We look for a crystal among 13 crystals that contain silicon whose refractive index is 2.36, to within 0.05. Each candidate is calculated separately with PBE, using Quantum ESPRESSO.

The following table gives, for each candidate, the band gap as found in earlier calculations.

| candidate | structure | band gap (eV) |
|---|---|---|
| MgSiN2 | R-3m | 4.2 |
| Hf2SiSnO8 | I-4m2 | 3.4 |
| SiS2 | I-42d | 3.3 |
| SiPbO3 | cubic perovskite | 1.3 |
| ZrPtSi | half-Heusler | 1.3 |
| K2SiF6 | Fm-3m | 7.2 |
| MgSiN2 | I-42d | 3.5 |
| TiSiO4 | F-43m | 4.0 |
| SiGe3O8 | Cmmm | 1.9 |
| GeSiC2 | P-4m2 | 1.5 |
| MgSiO3 | R-3 | 5.8 |
| ZrSi4GeN8 | I-4 | 2.3 |
| NaLiSi2Ge2N6 | Cm | 3.3 |

To guide the choice, we rely on a trend seen in earlier results for crystals that contain silicon: where the band gap is larger, the refractive index is mostly lower.

1. The first candidate is Hf2SiSnO8. Its refractive index comes out as 2.06.
2. Since we are below the target, we move to a smaller band gap. ZrSi4GeN8, at 2.3 eV, gives 2.38.

Hence this crystal is the one we set out to find, and the search ends.